**A survey of crystals of space group R3 for a prescribed band gap**

Which of 11 crystals of space group R3 has a band gap of 2.38 eV, to within 0.10 eV? To answer this, the band gap is calculated with vdW-DF-C09 in SIESTA 5.4.2 for one candidate at a time. Prior to these calculations, all structures were relaxed with PBEsol.

Known values of the mean atomic mass for all candidates are collected in the table below.

\begin{tabular}{lr}
\hline
candidate & mean atomic mass (u) \\
\hline
ZnGeSn2O6 & 47 \\
Zr3Si3N8 & 34 \\
NaLiNb2O6 & 31 \\
Ru4Si3Ge & 70 \\
Ti2FeRuO6 & 35 \\
Mg2GeSnO6 & 34 \\
AlCoBi2O6 & 60 \\
MnBiO3 & 62 \\
FeRuBi2O6 & 67 \\
ZnCuSn2O6 & 46 \\
Ru4GeSn3 & 104 \\
\hline
\end{tabular}

In earlier results for crystals of space group R3, the mean atomic mass and the band gap mostly move in opposite directions, those with a higher mean atomic mass having a smaller band gap. This serves as a guide to the choice.

The first candidate is Ru4Si3Ge, for which the band gap comes out as 0.18 eV. This result is too low, so a crystal with a lower mean atomic mass is taken next: NaLiNb2O6, with a mean atomic mass of 31 u. It gives 3.05 eV. A linear estimate from the last two results suggests a mean atomic mass of roughly 40 u. Among the candidates left, Ti2FeRuO6 (35 u) is nearest, and its calculation yields 0.59 eV. Since the value falls short of the target, the next candidate should have a lower mean atomic mass. The choice falls on Zr3Si3N8 (34 u), which gives 2.40 eV. This identifies the crystal sought, and the search concludes after four runs.